Target: a density of 8.100 g/cm³ ± 0.040 g/cm³ for PdTe2 (CdI2 type). The setting varied is pressure, and each run is a MACE-MPA-0 calculation in MACE. The available settings are limited to 0, 1.5, 3 and 6 GPa.

A first calculation at 0 GPa returns 7.878 g/cm³.

The current value is too low, and pressure raises the density. The search therefore continued with 3 GPa, which produced 8.319 g/cm³.

On a straight-line estimate the target falls at about 1.5 GPa, so the next run is at the nearest setting, 1.5 GPa. It gives 8.124 g/cm³.

That lies close enough to 8.100 g/cm³, and the search stops after three runs.